For Nb2AlC (P6_3/mmc), the share of Al replaced by Sn is sought at which the lattice parameter a equals 3.104 Å within a tolerance of 0.002 Å. The lattice parameter a is calculated with r2SCAN using the unnamed plane-wave code. Calculations are available only at 0, 5.56, 12.5 and 25 %.

The search begins at 5.56 %, where the result is 3.110 Å.

This is above the target. As a single run does not show which direction to take, a second run is made at 12.5 %. It gives 3.117 Å.

The previous step proved to be in the wrong direction. The next run is placed on the other side, at 0 %, and returns 3.103 Å.

This is within the tolerance of the target, and the search ends here.